## Finding the biaxial strain in the (001) plane that gives Rb2MnF4 (I4/mmm) a chosen band gap

What biaxial strain in the (001) plane gives Rb2MnF4 (I4/mmm) a band gap of 1.95 eV, within 0.01 eV? LDA calculations in CP2K 2026.2 provide the answer. Before these calculations, all structures had been relaxed with PBEsol. The choice is limited to -0.75, 0, +0.75 and +1.5 %, since runs are possible only there.

At 0 %, the first run gives 1.98 eV. Too high, but a single run gives no direction. A second run at −0.75 % gives 2.01 eV. By a straight line through the last two points the target lies at about +0.75 %. The run at +0.75 %, nearest to it, gives 1.95 eV. That lies close enough to the target of 1.95 eV, and the search stops here.